Candidates are taken from 12 crystals that contain platinum and calculated one by one with LAMMPS 22 Jul 2025 at the EAM level, until one has a mean nearest-neighbour distance within 0.0100 Å of 2.7356 Å. The candidates and their known mean atomic mass:

| candidate | mean atomic mass (u) |
|---|---|
| Co2Ni8PdPt (Pm) | 74 |
| Fe2CoCu3Pt2 (Pmm2) | 94 |
| CoCu2Pt (R3m) | 95 |
| Cu4Pt (R-3m) | 90 |
| Ag2Pt3 (C2/m) | 160 |
| AuPd2Pt12 (C2/m) | 183 |
| Ag3Au2Pt (C2) | 152 |
| PdPt4 (R-3m) | 177 |
| Co2Ni9Pt (P4/mmm) | 70 |
| PdPt (P4/mmm) | 151 |
| Pt6WMo2 (C2/m) | 172 |
| Al2CuPt (P-3m1) | 78 |

Earlier results for crystals that contain platinum show that those with a higher mean atomic mass mostly have a larger mean nearest-neighbour distance. This guides the choice of candidates.

1. For Fe2CoCu3Pt2, the first candidate, the calculation gives 2.5282 Å.
2. The value is too low. Pt6WMo2, whose mean atomic mass is higher at 172 u, is calculated next and gives 2.7477 Å.
3. Linear estimate from the last two results: mean atomic mass ≈ 168 u. Nearest remaining candidate: Ag2Pt3 (160 u), result 2.7344 Å.

This crystal fits the search, which ends after three runs.